## Which of the crystals of space group P6_3mc has the wanted density

The question is which of 10 crystals of space group P6_3mc has a density of 9.3 g/cm³, within 0.3 g/cm³. We calculate the density with SevenNet-0 in SevenNet 0.13.0, one candidate at a time.

Here's the mean atomic mass of each candidate, known before we start.

| candidate | mean atomic mass (u) |
|---|---|
| ZrHfMn4 | 82 |
| TiSi2C3 | 23 |
| LuAuSn | 164 |
| TiGeO4 | 31 |
| Li2Fe3TeO8 | 31 |
| AgSnN | 80 |
| ZrSiO4 | 31 |
| Ba3BPO7 | 47 |
| Ba3GaPO7 | 52 |
| Ba3AlPO7 | 48 |

We can lean on what is known for crystals of space group P6_3mc. There, those with a higher mean atomic mass have mostly shown a higher density, and this guides the choice. So we try TiGeO4 first, and the density is 2.2 g/cm³. Too low. We go to a higher mean atomic mass and take LuAuSn, whose mean atomic mass is 164 u. That gives 11.6 g/cm³. Since that's too high, we look for a lower mean atomic mass. For ZrHfMn4 the mean atomic mass is 82 u, and the result is 9.5 g/cm³. That meets the target of 9.3 g/cm³ within the tolerance, so this crystal is the answer. The search took three runs.